The task is to find the pressure at which Sc2AlP3 (P-6m2) has a lattice parameter c of 8.9691 Å, to within 0.0100 Å. The calculations use LDA in CP2K 2026.2. Our choice is restricted to 0, 2.5, 5 and 10 GPa, because these are the only settings at which a run can be done.

We start at 2.5 GPa and obtain 9.1192 Å.

At this point the value is too high. Recall that pressure usually shortens the lattice parameters. Following this, we move to 10 GPa, which gives 8.9651 Å.

This matches the target of 8.9691 Å within the tolerance, so the search stops after two runs.